For GaSb (zinc blende) I look for the biaxial strain in the (001) plane at which the volume per atom comes to 27.7 Å³, within 0.1 Å³, using PBEsol calculations in Quantum ESPRESSO. The runs I have available cover -3.6, -2.4, -1.2 and 0 % and nothing in between.

My first calculation is at 0 %. It gives 28.5 Å³. So far the result is too high, and I know that stretching a crystal usually gives it more volume. That points me to −2.4 %. It gives 27.7 Å³. This is near enough to 27.7 Å³, and the search is finished.